To identify which of 12 crystals of space group P1 that contain phosphorus has a volume per atom of 21.304 Å³ within 0.800 Å³, we calculate the candidates one at a time with PBEsol in VASP 6.6.1.

The table collects the mean atomic mass of the candidates, which we know before starting.

```
candidate      mean atomic mass (u)
Al3Ga3PN5                      32.6
Al2Ga4PN5                      36.2
B3P2C6N                        15.0
LiZnPTeSe3                     66.8
AlGa3In4As4P4                  69.9
In2CdSnAs3P                    89.6
Hg2GeSnBi3P                   156.3
Al3InP2O10                     26.1
AlIn3Bi2P2                    106.4
Ga5InAs2P4                     61.4
Cd4AsPCl2                      78.3
Al3GaPN3                       28.0
```

In earlier results for crystals of space group P1 that contain phosphorus, the volume per atom is mostly larger where the mean atomic mass is higher. This guides which candidate we examine next.

1. For Hg2GeSnBi3P, the first candidate, we obtain a volume per atom of 31.422 Å³.
2. To bring the value down, we select AlIn3Bi2P2, whose mean atomic mass of 106.4 u is lower, and obtain 29.496 Å³.
3. Since the result is too high, the next candidate has a lower mean atomic mass. For AlGa3In4As4P4 (69.9 u), we obtain 23.960 Å³.
4. A linear estimate from the last two points suggests a mean atomic mass near 52.4 u. The closest remaining candidate is Ga5InAs2P4, at 61.4 u, giving 21.700 Å³.

The result identifies this crystal as the one sought.